The question for this part of the work was at what share of Ga replaced by Al the density of GaBAsN (P-6m2) comes to 4.1 g/cm³, within 0.1 g/cm³. We answered it with PBE+D3(BJ) calculations in VASP. Our runs are restricted to 0, 33.3, 66.7 and 100 %, which means any answer must come from among these points.

Our starting point was 0 %, where the calculation gave 4.4 g/cm³.
After the first run, made at an extreme of the range, came out too high, the direction of the search was fixed, and the following run at 66.7 % produced 3.8 g/cm³.
From a linear estimate based on the last two runs we expected the target at about 33 %, so we ran at 33.3 %, the closest setting available, and obtained 4.1 g/cm³.
The result matches the target of 4.1 g/cm³ within the tolerance, and with three runs made the search was finished.